Among 12 cadmium-doped crystals that contain arsenic, we search for one with a substitution energy of 1.154 eV, within 0.040 eV. Candidates are calculated one at a time with PBEsol in GPAW.

The change in volume per atom of each candidate is known from earlier calculations:

| candidate | crystal structure | defect | change in volume (%) |
|---|---|---|---|
| Al5GaAs6 | P3m1 | Cd-doped, cell of 48 atoms | 0.6 |
| In3SbAs2 | Cm | Cd-doped, cell of 24 atoms | -0.5 |
| AlGa2In2As5 | R3m | Cd-doped, cell of 30 atoms | -0.7 |
| AlGa3In2As6 | Pm | Cd-doped, cell of 24 atoms | 1.3 |
| AlGa2As3 | P6_3mc | Cd-doped, cell of 36 atoms | 0.8 |
| GaAlAs2 | P3m1 | Cd-doped, cell of 36 atoms | 0.8 |
| Al2AsP | R3m | Cd-doped, cell of 28 atoms | 1.1 |
| GaB2As3 | P3m1 | Cd-doped, cell of 48 atoms | 2.5 |
| AlGaBiAs | R3m | Cd-doped, cell of 28 atoms | 0.5 |
| AlGaIn2As4 | R3m | Cd-doped, cell of 32 atoms | 0.8 |
| Ga3AlAs4 | Cm | Cd-doped, cell of 32 atoms | 1.0 |
| Al4As3P | Pmm2 | Cd-doped, cell of 32 atoms | 1.0 |

In cadmium-doped crystals that contain arsenic, earlier results link a larger change in volume per atom mostly to a higher substitution energy. This trend guides which candidate comes next.

We start with Cd-doped Ga3AlAs4, which gives 1.296 eV. Since the value exceeds the target, Cd-doped Al5GaAs6 follows, with a smaller change in volume per atom (0.6 %) and a result of 1.133 eV. This is within tolerance of the target, 1.154 eV, so this crystal is the one sought. The search took two runs.